# Searching crystals of space group P3m1 that contain phosphorus for a target minimum direct gap

This search goes through 11 crystals of space group P3m1 that contain phosphorus looking for a minimum direct gap of 2.974 eV within 0.070 eV. The minimum direct gap of each candidate comes from a separate HSE06 calculation in the unnamed code. Before these calculations, the crystal structures had been relaxed with r2SCAN. To guide the choice, here is the known mean atomic mass of each candidate.

\begin{tabular}{lr}
\hline
candidate & mean atomic mass (u) \\
\hline
AlIn2AsP2 & 66 \\
B3SbAsP & 43 \\
Al2AsP & 40 \\
AlGaSbP & 62 \\
Ga2AsP & 61 \\
In2AsP & 84 \\
In6As5P & 91 \\
Ga6SbAs3P2 & 69 \\
AlIn2SbP2 & 73 \\
AlGa2InP4 & 51 \\
Sc4InBP6 & 41 \\
\hline
\end{tabular}

Previous results for crystals of space group P3m1 that contain phosphorus show minimum direct gap mostly decreasing as mean atomic mass increases, so the candidates are chosen with that in mind.

To begin, we calculate AlIn2AsP2 and obtain 1.800 eV. That is too low, so we move to a crystal with a lower mean atomic mass: B3SbAsP, at 43 u. It gives 2.205 eV. Below target. Going to a lower mean atomic mass, we calculate Al2AsP (40 u) and get 2.975 eV. This is the crystal we were looking for, and the search ends here.